Problem: determine the share of Sb replaced by Bi that gives GaSb (zinc blende) a volume per atom of 31.855 Å³ ± 0.200 Å³. Method: PBEsol, as run in the unnamed plane-wave code. Runs can be carried out at 0, 25, 50, 75 and 100 %, and at no other setting.

Starting at 0 %, the calculation gives 28.535 Å³.
An extreme setting was used first, and the value it produced is below the target. Because no setting lies further out, the search proceeds inward to 50 %, which gives 30.077 Å³.
The last step went in the right direction but not far enough. The next run is at 75 %, further on, and gives 30.898 Å³.
The value moved toward the target without reaching it, so we continue to 100 %. The result is 31.745 Å³.
This is within the tolerance, so the search ends.